The biaxial strain in the (0001) plane giving a volume per atom of 11.41 Å³ ± 0.03 Å³ for Ni4Si3Ge (R3) is sought. Runs are made with r2SCAN in VASP. No settings other than -2.4, -1.2, 0, +1.2 and +2.4 % can be run.

The first run is made at 0 %. Result: 11.54 Å³. Result so far: too high. It is known that stretching a crystal usually gives it more volume. Accordingly, -1.2 % was run next and gave 11.41 Å³. This falls within the tolerance, so no further settings were tried.